## The strain along [110] under uniaxial stress required for a set volume per atom in DyAs (rock salt)

The task is to determine the strain along [110] under uniaxial stress that brings the volume per atom of DyAs (rock salt) to 24.460 Å³, allowing a deviation of 0.020 Å³. Each run is a MACE-MPA-0 calculation in MACE. Consider only -3.6, -2.4, -1.2 and 0 %, since runs at any other setting are not possible here.

Start with 0 %. The result is 24.748 Å³. The value so far is too high. Since stretching a crystal usually gives it more volume, the next setting is −1.2 %. It gives 24.602 Å³. A straight line through the last two runs reaches the target at about −2.4 %. The nearest available setting is −2.4 %, which gives 24.456 Å³. The value is accepted. In total, three runs were made.